# Biaxial strain in the (11-20) plane as a control parameter for the strain normal to the plane of Al2FeCoAs2 (R-3m)

At which biaxial strain in the (11-20) plane does the strain normal to the plane of Al2FeCoAs2 (R-3m) reach −2.020 %, within 0.200 %? This section answers the question with PBE calculations in GPAW. Calculations are available only at -2, -1, +1 and +2 %.

The first run, at −1 %, gives 0.976 %.

It is known that a crystal that is stretched in a plane usually gets thinner across it. Given a result that is too high, the search continued with +2 %, which gave −2.054 %.

This lies within the tolerance, and the search ends after two runs.